The task is to find the strain along [001] under uniaxial stress at which ZrNbCN (P4mm) has a density of 7.506 g/cm³, to within 0.010 g/cm³. Calculations with r2SCAN, performed in the unnamed code, provide the answer. Runs are available at -3, -1.5, 0, +1.5 and +3 % and at no other settings.

Starting at +1.5 %, the value comes out as 7.359 g/cm³. Because the current value is too low and stretching a crystal usually lowers its density, the setting is moved accordingly. The run at −1.5 % gives 7.508 g/cm³. This result lies within the tolerance of the target, and the search ends here.